The question was at which biaxial strain in the (001) plane the minimum direct gap of HfO2 (P2_1/c) would reach 4.74 eV, within 0.01 eV. Calculations with r2SCAN in VASP were used to answer it. Only the settings -2.25, -1.5, -0.75 and 0 % were open to calculation.

A first run was made at 0 %. It gave 4.66 eV. A value that was too low came from the first run, which had used the outermost setting. This left settings on a single side, and the run with -1.5 % that came next gave 4.74 eV. This lay within the tolerance of the target, and the search ended there after two runs.